# GaN (wurtzite): setting the lattice parameter a by share of Ga replaced by Si

Target: a lattice parameter a of 3.182 Å for GaN (wurtzite), within 0.003 Å. The setting varied is share of Ga replaced by Si, and each run uses MACE-MPA-0+D3(BJ) in MACE 0.3.16. Runs can be performed only at 0, 5.56, 12.5 and 25 %.

The first run, at 12.5 %, gives 3.147 Å.

The value is too low. With only one run the direction is unknown, so a second run follows at 0 %, giving 3.180 Å. That is close enough to 3.182 Å, and the search finishes here.